Screening crystals that contain tellurium for a target density

The search looks among 10 crystals that contain tellurium for one with a density of 5.20 g/cm³, to within 0.10 g/cm³. Candidates are calculated one after the other with r2SCAN in VASP 6.6.1. Already available for all candidates is the mean atomic mass, listed here:

| candidate | structure | mean atomic mass (u) |
|---|---|---|
| Be5HgTe6 | Cm | 84.27 |
| Sb2TeSeS | Cc | 96.43 |
| MnGaTe2I | P2/m | 101.35 |
| AgInTe2 | P4/mmm | 119.47 |
| SrGeTeO6 | P312 | 42.65 |
| Sc2AsTe | R-3m | 73.11 |
| BeSn2Pb2Te5 | P4mm | 129.88 |
| ZnPb2Te3 | P-3m1 | 143.76 |
| Mg2TeS | R-3m | 52.07 |
| Mg2Cd2Te3S | Pmm2 | 86.04 |

Earlier results for crystals that contain tellurium show that those with a higher mean atomic mass mostly have a higher density. This guides the choice of the next candidate.

First, Mg2TeS is calculated. Its density is 3.98 g/cm³. That is too low, so a crystal with a higher mean atomic mass comes next: Be5HgTe6, whose mean atomic mass is 84.27 u. It gives 5.71 g/cm³. A straight line through the last two results puts the target at a mean atomic mass of about 74.78 u. Among the crystals left, Sc2AsTe comes nearest, at 73.11 u, and gives 5.27 g/cm³. This is the crystal the search was looking for, found after three runs.